# Crystals that contain copper: selection of a candidate by maximum zone-centre phonon frequency without LO shift

Among 16 crystals that contain copper, one with a maximum zone-centre phonon frequency without LO shift within 10.0 cm⁻¹ of 434.7 cm⁻¹ is sought. Calculations are performed with PET-OMat-S in UPET 0.3.1 for a single candidate at a time. The candidates and their mean nearest-neighbour distance, as known from earlier calculations, are given in the table below.

```
candidate,structure,mean nearest-neighbour distance (Å)
CoCuAg,P3m1,2.57
Cu4AgS4,P-3m1,2.28
MgCdCuO3,Cmcm,2.03
Cu5SeS4,R3m,2.26
CoCuBC,Amm2,1.85
LiCuBi,half-Heusler,2.75
Ga2CoCu,Pmn2_1,2.51
Cu2Ir,CdI2 type,2.58
Co5Ni2Cu,P3m1,2.46
TiCoCuPd,P4mm,2.55
CuIrMo2,Pmm2,2.70
AlGaCu,half-Heusler,2.50
TiNi2Cu,Heusler,2.51
Cu3Au3Sn2,P-6m2,2.76
NiCuRh,Fmm2,2.48
HfTiCuAs3,Pmm2,2.65
```

Since earlier results for crystals that contain copper show a lower maximum zone-centre phonon frequency without LO shift mostly where the mean nearest-neighbour distance is larger, the candidates are chosen with this in view.

Starting with LiCuBi, one obtains a maximum zone-centre phonon frequency without LO shift of 262.4 cm⁻¹.

Since the result is too low, the search moves to a smaller mean nearest-neighbour distance. The candidate TiCoCuPd, whose mean nearest-neighbour distance is 2.55 Å, gives 269.4 cm⁻¹.

As the result falls short of the target, the next candidate should have a smaller mean nearest-neighbour distance. Cu4AgS4, at 2.28 Å, is chosen and yields 427.9 cm⁻¹.

Accordingly, this is the crystal sought, and the search is concluded.